I want to find which of the 8 point defects in crystals that contain cobalt reaches a change in volume per atom of 0.9 %, within 0.1 %. To answer this I calculate one candidate at a time with SevenNet-l3i5+D3(BJ) in SevenNet 0.13.0. Earlier calculations give the distance to the site's neighbours for each candidate, as follows.

```
candidate,crystal structure,defect,mean distance to neighbours (Å)
NbCoSn,I-4m2,"Ni-doped, −1.5% biaxial strain in the (001) plane, cell of 24 atoms",2.56
La2MgCoO6,R-3,"Ir-doped, cell of 40 atoms",1.98
LiCoO2,R-3m,"Cr-doped, +2% biaxial strain in the (0001) plane, cell of 52 atoms",2.01
CoSi,P2_13,6.25% Al,2.56
Sr2LiCoN2,P4_2/mnm,"Ca-doped, cell of 24 atoms",2.23
ZrCoBi,half-Heusler,"Pb-doped, cell of 24 atoms",2.69
GaCo3SnS2,R-3m,"Al-doped, cell of 28 atoms",2.61
Co4Si3Ge,R3,"Cu-doped, cell of 32 atoms",2.57
```

Earlier results for point defects in crystals that contain cobalt show that those with a larger distance to the site's neighbours mostly have a smaller change in volume per atom. This relation guides the choice among the candidates. I began with Al-doped GaCo3SnS2. Its change in volume per atom comes out as -0.4 %. Below the target, so next comes Ca-doped Sr2LiCoN2, whose distance to the site's neighbours is smaller at 2.23 Å. It gives 2.5 %. Since the result is above the target, I picked a crystal with a larger distance to the site's neighbours: Cu-doped Co4Si3Ge, at 2.57 Å. It gives 0.9 %. The result meets the target value 0.9 %, so this is the crystal I was looking for.